Which of 14 crystals that contain gallium has a mean nearest-neighbour distance of 2.657 Å, within 0.030 Å? We calculate the mean nearest-neighbour distance one candidate at a time with PET-MAD-S 1.6+D3(BJ) in UPET 0.3.1.

The table below lists the mean atomic mass of each candidate, which is already known.

```
candidate    structure  mean atomic mass (u)
GaCuW2O8            P2                 52.41
GaAlP2            P3m1                 39.66
Ga2InSb3            Cm                103.26
GaIn3Se4            Pm                 91.26
AlGa4InAs6        P3m1                 72.52
GaAlAs2           P3m1                 61.64
AlGaInN3          P3m1                 42.26
GaInSe2         P6_3mc                 85.62
Al5Ga3As8           Cm                 58.97
Al3Ga2InAs6       P3m1                 65.40
Ga3InS4           P3m1                 56.53
AlGa4Sb5           I-4                 91.47
GaIn5Sb4P2          Cm                 99.40
AlGaIn2As4          Cm                 78.25
```

The choice is guided by earlier results for crystals that contain gallium: where the mean atomic mass is higher, the mean nearest-neighbour distance is mostly larger as well.

Starting from AlGaIn2As4, the calculated mean nearest-neighbour distance is 2.490 Å. Since the result falls short, the next pick has a higher mean atomic mass: AlGa4Sb5 at 91.47 u, yielding 2.646 Å. With this result, the crystal that was looked for is found after two runs.